Among 13 crystals that contain mercury, one with a minimum optical phonon frequency of 64.64 cm⁻¹, within 2.00 cm⁻¹, is wanted. The calculations are done with PET-OMat-S in UPET 0.3.1, candidate by candidate.

The table below collects the bulk modulus of the candidates, taken from earlier calculations.

| candidate | bulk modulus (GPa) |
|---|---|
| Zn2Cd3HgS6 (Cm) | 56 |
| HgRu3C (Pm-3m) | 227 |
| Ti2HgSn (Pmmm) | 101 |
| Mg3Hg3Te5Se (P3m1) | 35 |
| Mg3HgSe2S2 (Cm) | 48 |
| ZnCdHgS3 (Cm) | 56 |
| Ni2HgSi (P4/mmm) | 132 |
| MgBe3HgS5 (R3m) | 69 |
| Mg5HgTe5S (Cm) | 36 |
| K2Hg3Ge2Se8 (C2) | 14 |
| Mn2CdHgS4 (P3m1) | 56 |
| Be4HgTe5 (I-4) | 51 |
| Cd5Hg2TeS6 (R3m) | 48 |

Among crystals that contain mercury, earlier results suggest that the minimum optical phonon frequency is mostly higher when the bulk modulus is higher. The search makes use of this trend.

The search starts with Mg3HgSe2S2, which gives 31.20 cm⁻¹. The value lies below the target. We therefore choose a crystal with a higher bulk modulus, namely Ti2HgSn (101 GPa), which gives 65.92 cm⁻¹. This crystal is the one we were looking for, so the search ends after two runs.